Search over thickness of a film with (100) faces for a chosen surface energy of ZrSiO4 (I-4m2)

Target: a surface energy of 0.722 J/m² for ZrSiO4 (I-4m2), within 0.006 J/m². Setting varied: thickness of a film with (100) faces. Each run is calculated with PBEsol in Quantum ESPRESSO. Only the settings 3.7, 5.6, 7.4 and 9.3 Å are supported for runs.

The initial run is made at 7.4 Å and gives 0.741 J/m². The result lies above the target. To find the direction, a second run at 9.3 Å is needed, and it gives 0.876 J/m². The last step increased the distance to the target. Switching sides to 3.7 Å gives 0.721 J/m². That lies within the tolerance, which ends the search.